**Locating the pressure at which MgZnIN (R3m) reaches a set lattice parameter c**

Question: at which pressure does the lattice parameter c of MgZnIN (R3m) reach 18.75 Å, within 0.06 Å? We answer it with calculations using PBE+D3 in SIESTA 5.4.2. The available settings are 0, 4, 8, 12 and 16 GPa. There are no runs at any other setting.

The first run is at 0 GPa and gives 19.13 Å. Current value: too high. The physics says that pressure usually shortens the lattice parameters, so the next setting is 8 GPa, and it yields 18.39 Å. Draw a straight line through the last two points: it hits the target near 4.1 GPa. We take 4 GPa, the closest setting, and get 18.71 Å. That meets the target of 18.75 Å within the tolerance, which ends the search.

All runs so far, in the sequence in which they were made, are collected below.

| pressure (GPa) | c (Å) |
|---|---|
| 0 | 19.13 |
| 8 | 18.39 |
| 4 | 18.71 |